**The minimum direct gap of BeTeO4 (I-4) as a function of shear strain between [100] and [001]**

The search concerns BeTeO4 (I-4) and asks which shear strain between [100] and [001] brings its minimum direct gap to 3.054 eV, within 0.004 eV. The answer is obtained from LDA calculations in Quantum ESPRESSO 7.5. Prior to these calculations, the structures had been relaxed with r2SCAN. Calculations are available only at 0, +1.8, +3.6 and +5.4 %.

The search begins at 0 %, where the result is 3.144 eV. A value that is too high at the very edge of the range leaves only one direction open. Accordingly, +1.8 % is tried next, with a result of 3.128 eV.

The target has not yet been reached, although the last step went the right way. The next calculation is carried out beyond the previous setting, at +3.6 %, giving 3.095 eV. A straight line through the two most recent results suggests the target near +5.8 %. The closest available setting is at +5.4 %, and there the value is 3.056 eV. This satisfies the tolerance. The search therefore ends, having required four runs in total.

All runs are listed in the following table in the order of their execution.

```
strain (%)  minimum direct gap (eV)
0                             3.144
1.8                           3.128
3.6                           3.095
5.4                           3.056
```